### Selecting from crystals of space group P4/mmm by density

The aim is to find, among 11 crystals of space group P4/mmm, one with a density of 6.7 g/cm³ (tolerance 0.2 g/cm³). Each candidate is calculated in turn with PBE in VASP.

The known mean atomic mass of each candidate:

| candidate | mean atomic mass (u) |
|---|---|
| LaAl2FeO6 | 34.5 |
| NbCo2Cu | 68.6 |
| Ti2SnPbSe6 | 89.5 |
| MgAl2PbO6 | 38.1 |
| ZrTi2Pb3O9 | 63.5 |
| AlFeCo2 | 50.2 |
| Zn2NiAu | 96.6 |
| Sr2MnCrO6 | 37.8 |
| AlMo | 61.5 |
| Ti2Ta2NbCo5 | 84.5 |
| CaTiTeO2 | 49.5 |

The choice is guided by earlier results for crystals of space group P4/mmm: where the mean atomic mass is higher, the density is mostly higher. Starting with ZrTi2Pb3O9, the density comes out as 7.9 g/cm³. Above the target, hence CaTiTeO2 next, whose mean atomic mass of 49.5 u is lower. Result: 4.5 g/cm³. A linear estimate from the last two results points to a mean atomic mass near 58.6 u, so we take AlMo (61.5 u), the nearest remaining, and get 6.6 g/cm³. The target, 6.7 g/cm³, is met within tolerance, so the search ends with this crystal after three runs.